Calculations with SevenNet-l3i5 in SevenNet 0.13.0 are used to identify which of 10 crystals of three elements has a shear modulus of 30.8 GPa, to within 2.0 GPa. They are done one candidate at a time. The volume per atom of each candidate is known from earlier calculations and is listed in the following table.

```
candidate  structure  volume per atom (Å³)
Mo3PbO8         Immm                  13.1
Zr3Ge3N8          C2                  13.0
Hg2SeS        P6_3mc                  29.0
Al2AsP           R3m                  22.0
TiAlP2         P-4m2                  21.6
Cd2Ru2O7       Fd-3m                  12.3
SnSiO3          P2/c                  14.0
Al2Cl5F       I4/mmm                  23.2
Cr2CoPb      Heusler                  15.3
Co3NiCu4          Pm                  11.3
```

For crystals of three elements, earlier results indicate that a larger volume per atom mostly goes with a lower shear modulus, and the choice of candidates is guided by this.

The first candidate is Zr3Ge3N8, and its shear modulus comes out as 57.1 GPa.

Too high. We move to a larger volume per atom and take TiAlP2, whose volume per atom is 21.6 Å³. The result is 24.9 GPa.

Since the value lies below the target, Cr2CoPb follows, with its smaller volume per atom of 15.3 Å³. It yields 29.8 GPa.

With this value the target of 30.8 GPa is met within the tolerance, and this crystal is taken as the one sought.